Which of 10 films that contain nickel has a maximum atomic spin moment of 2.66 μB, within 0.08 μB? Candidates were calculated one at a time with PBE in FLEUR. Before these calculations, the structures had been relaxed with LDA.

Earlier calculations had already given the density of states near the Fermi level of every candidate. These values are listed below.

```
candidate	crystal structure	film	DOS within 0.2 eV of the Fermi level (states/eV per atom)
MnAl2Ni(110)	P4/mmm	7.8 Å	0.5
NiCu(0001)	–	8 Å, Cu at the surface	1.2
Fe2CoNi(110)	P4/mmm	8.1 Å	0.8
NiPd(0001)	–	8 Å, Pd at the surface	1.3
FeNi2Pt(110)	Pmmm	8.3 Å	1.1
FeNi(0001)	–	8 Å, Fe at the surface	1.1
FeCoNi(100)	–	12 Å, Co at the surface	1.2
Fe2CoNi2Pt(100)	–	12 Å, Pt at the surface	1.1
Fe4Ni3Ru2(10-10)	–	10 Å, Ru at the surface	1.4
Fe2Ni(10-10)	–	10 Å, Fe at the surface	1.2
```

Among films that contain nickel, earlier results had shown that the maximum atomic spin moment was mostly smaller where the density of states near the Fermi level was higher. The candidates were picked with this in mind. The search began with NiCu(0001), which gave 0.46 μB. Since the value fell short of the target, MnAl2Ni(110), with its lower density of states near the Fermi level of 0.5 states/eV per atom, was taken next, giving 2.67 μB. This one fell within the tolerance and was taken as the result of the search for 2.66 μB.